Solution: a crystal among crystals that contain calcium with a set elastic constant C44

Which of 9 crystals that contain calcium has an elastic constant C44 of 177.38 GPa, within 3.00 GPa? The elastic constant C44 is calculated with MACE-MPA-0 in MACE, one candidate at a time.

The table below lists the formation energy of every candidate, taken from earlier calculations.

```
candidate   structure  formation energy (eV/atom)
CaCu2SnSe4      I-42m                       −0.65
CaNi2Se4       spinel                       −0.48
CaZrSeO2       P4/mmm                       −2.52
CaAg4Sb2         R-3m                       −0.28
Ca4ZnO5        I4/mmm                       −2.73
Ca2SiGeO6       Fm-3m                       −2.63
CaTiTeO2       P4/mmm                       −1.96
CaGa5           F-43m                       −0.22
CaTa3Pb2O9     P4/mmm                       −2.47
```

In crystals that contain calcium, as earlier results show, the elastic constant C44 is mostly lower where the formation energy is higher. This points to which candidate to take.

The first candidate is CaGa5, with an elastic constant C44 of 5.12 GPa. Since the value is too low, we choose Ca2SiGeO6, whose formation energy is lower, at −2.63 eV/atom. Its result is 177.59 GPa. The search is therefore complete after two runs, and this crystal is the answer.